We want a crystal among 12 crystals of space group Cm whose minimum direct gap is 1.149 eV to within 0.060 eV. Each candidate is calculated separately with r2SCAN in VASP.

Each candidate's formation energy is already available from earlier calculations, as shown here.

| candidate | formation energy (eV/atom) |
|---|---|
| In6AsP5 | -0.37 |
| Na2HgSnSe3S | -0.74 |
| Al2In3As3P2 | -0.49 |
| MgZnCd3Te5 | -0.66 |
| AlGa2InP4 | -0.51 |
| Y3Sc2Al3N8 | -1.70 |
| BaMgI2F2 | -2.84 |
| GaIn4As5 | -0.40 |
| Nb2SnPb3O9 | -2.06 |
| MgHg7O8 | -0.58 |
| AlGaIn2Sb2As2 | -0.32 |
| Al2GaInSbAs3 | -0.43 |

In earlier results on crystals of space group Cm, the minimum direct gap was mostly smaller for those with a higher formation energy. This trend guides the choice.

We begin with Nb2SnPb3O9. Its minimum direct gap comes out as 1.825 eV.

Since the value exceeds the target, we pick Na2HgSnSe3S, with a higher formation energy of -0.74 eV/atom. Its result is 1.108 eV.

This is the crystal the search was looking for. It took two runs.